Here is the search for a band gap of 3.130 eV, within 0.100 eV, among 11 crystals of space group P1. Each candidate was calculated in turn with PBEsol in VASP.

For guidance I had the mean atomic mass of all candidates already, as in this table.

```
candidate,mean atomic mass (u)
Mg3Ti2ZnSi2O12,24.1
Si2SnS3O3,35.5
Sn4P4IBr3,80.4
GeCO4,24.8
Ga2In6Te6SeS,106.6
YAl2Ga2InN6,40.1
La2AuPt3Si3Sn,126.3
AlIn3AsP3,67.4
ScGa2InN4,44.4
Si6GeSn5N16,37.8
ScAl3Ga4O12,29.8
```

To choose, I relied on what earlier results show for crystals of space group P1: where the mean atomic mass is higher, the band gap is mostly smaller.

1. AlIn3AsP3 came first and gave 0.865 eV.
2. Too low, so I picked Mg3Ti2ZnSi2O12, whose mean atomic mass of 24.1 u is lower. Its result was 3.418 eV.
3. The last two results, joined by a straight line, point to a mean atomic mass of about 29.0 u. Among those left, ScAl3Ga4O12 is closest with 29.8 u. Its result was 3.121 eV.

That matches the target of 3.130 eV, so the search among the crystals ended here after three runs.